# Finding the biaxial strain in the (111) plane that gives HgSe (zinc blende) a chosen density

Wanted is the biaxial strain in the (111) plane at which the density of HgSe (zinc blende) comes to 8.017 g/cm³, give or take 0.020 g/cm³. The answer comes from calculations with PBEsol in VASP 6.6.1. Results can be obtained at -2.4, -1.2, 0 and +1.2 % only.

At +1.2 %, the first calculation gives 7.899 g/cm³.

So far the value is too low. It is known that stretching a crystal usually lowers its density. This points to 0 % as the next setting. The result is 8.003 g/cm³.

This is within the tolerance of the target. The search ends with two runs in total.